The question is which of 14 films with (100) faces has an electron affinity of 2.9 eV, within 0.1 eV. We calculate the electron affinity with PBEsol in Quantum ESPRESSO, one candidate at a time. Below are the values of band gap for all candidates, as obtained in earlier calculations.

```
candidate,crystal structure,film,band gap (eV)
Ga2AsP(100),P-4m2,13.7 Å,0.696
AlGa2P3(100),C2,17.3 Å,1.018
In2O3(100),Pbcn,8.0 Å,1.208
Sr4Sb2O(100),I4/mmm,9.9 Å,0.423
Pb4TeSeS2(100),C2/m,7.0 Å,0.358
Ga3AsN2(100),Imm2,5.1 Å,0.971
YScO3(100),C2/m,11.6 Å,3.701
Mg5TeS4(100),I-4m2,6.2 Å,1.807
Y2Si3N4O3(100),P-42_1m,11.4 Å,1.645
LiMnPO4(100),I-4,7.2 Å,1.656
Ga3As2P(100),Imm2,4.0 Å,1.587
Si3Ge(100),Pmn2_1,"7.8 Å, H-capped",1.104
CsHF2(100),I4/mcm,9.2 Å,6.353
BaTa2O6(100),Pbam,6.1 Å,2.869
```

Within films with (100) faces, earlier results link a larger band gap to a smaller electron affinity in most cases. This relation shapes the choice of candidates.

1. We started with Si3Ge(100), which gives 3.5 eV.
2. The result is above the target, which points to a crystal with a larger band gap. Next is Mg5TeS4(100) (1.807 eV), giving 3.2 eV.
3. A straight line through the last two results puts the target at a band gap of about 2.510 eV. Of the remaining candidates, BaTa2O6(100) (2.869 eV) comes nearest, and it gives 2.8 eV.

With this value inside the tolerance, the search is complete and this crystal is the answer.